## The strain along [001] under uniaxial stress at which Si2GeO6 (C222) reaches the wanted band gap

In this part we want to find the strain along [001] under uniaxial stress at which the band gap of Si2GeO6 (C222) reaches 6.723 eV, within 0.007 eV. To answer this we ran calculations with HSE06@PBE in GPAW 26.7.0. All crystal structures come from an earlier relaxation with LDA. The calculations could be done at -1.5, 0, +1.5 and +3 % only.

We started at +1.5 % and got 6.667 eV. This is lower than we want, and we need a second point to see which way to go. At +3 % we get 6.600 eV. A linear estimate based on the last two runs gives about +0.2 %. We ran 0 %, as close to that as possible, and obtained 6.718 eV. That is within the tolerance, so the search stops here.